This page records a search among 8 crystals that contain indium for an elastic constant C11 of 78.5 GPa, with a tolerance of 8.0 GPa. Each candidate is calculated in turn with MACE-MPA-0 in MACE. Earlier calculations give the following volumes per atom for the candidates.

```
candidate             volume per atom (Å³)
Y2GaInS6 (P-6m2)                     24.08
InSn3 (I-42d)                        28.25
InNi6Sn (P4/mmm)                     12.98
CsInS2 (I4/mcm)                      32.08
ScZnInC2 (P-4m2)                     15.38
In2Pt (antifluorite)                 22.65
Ti4In2CN (P-3m1)                     14.92
GaInPt4 (P-6m2)                      16.28
```

Among crystals that contain indium, a larger volume per atom has mostly gone with a lower elastic constant C11 in earlier results. We use this to choose the next candidate.

The first candidate is In2Pt, and its elastic constant C11 comes out as 109.4 GPa. Since the value is too high, a crystal with a larger volume per atom comes next. That is Y2GaInS6, at 24.08 Å³, and it yields 81.8 GPa. That matches the target of 78.5 GPa, and the search stops after two runs.